Using PBE in the unnamed code, I look for the share of N replaced by C at which the shear modulus of ScN (rock salt) equals 112 GPa, within 3 GPa. I can only run the calculations at 0, 25, 50 and 75 %, so the answer must be picked from these settings.

I begin with 0 %, which yields 155 GPa. My first run already used a setting at one end of the range, and its value came out too high. That leaves only settings on one side, so I try 25 % next. It gives 133 GPa.

By a straight line through the two most recent points, the target lies at about 49 %. At 50 %, the closest setting I can use, I get 111 GPa. This is within the tolerance of the target, so I stop here after three runs.